Among 16 crystals of three elements, which one has a volume per atom of 28.9 Å³, within 0.7 Å³? We calculate the volume per atom one candidate at a time with r2SCAN+rVV10 in VASP 6.6.1.

Here is the mean atomic mass for each candidate, known before we start:

```
candidate  structure  mean atomic mass (u)
HgCdSe2         P3m1                117.74
Ga3AsP2         P3m1                 57.67
Al2PN          P-3m1                 24.74
NbTeSe        P6_3mc                 99.83
CdSnTe2        P-6m2                121.58
ZrGeO3          I4/m                 42.37
ZrPtSe4         C2/m                100.36
Ti2Te2C       I4/mmm                 72.59
ZrZnCu2      Heusler                 70.92
PtWS4          P-3m1                 84.53
Si3GeC4        Pm-3m                 25.62
CrSiTe3          R-3                 92.58
YbNi2Ge2      I4/mmm                 87.14
GeSnS4         P-3m1                 53.26
Al3SbAs2       I-4m2                 58.76
GaInTe2       P4/mmm                109.94
```

Among earlier results for crystals of three elements, those with a higher mean atomic mass mostly have a larger volume per atom, so that is what guides the choice here. The first candidate is GeSnS4, with a volume per atom of 21.4 Å³. We're below the target, so we pick PtWS4, whose mean atomic mass of 84.53 u is higher. That gives 18.8 Å³. The result for PtWS4 moved away from the target, against the rule of thumb, so the mean atomic mass isn't the whole story. Still, the search goes on. Since that is too low, CdSnTe2, with a higher mean atomic mass of 121.58 u, is next. Result: 40.5 Å³. Following a straight line through the last two results lands at a mean atomic mass near 101.77 u. ZrPtSe4, at 100.36 u, is the nearest remaining match, and it gives 24.0 Å³. Drawing a straight line through the last two points, the target should sit near a mean atomic mass of 106.66 u. The closest remaining candidate is GaInTe2, at 109.94 u, which gives 27.5 Å³. The linear estimate from the last two results is a mean atomic mass of about 113.77 u. Of those left, HgCdSe2 is nearest, with 117.74 u, and it comes out at 28.9 Å³. So this is the crystal we were looking for.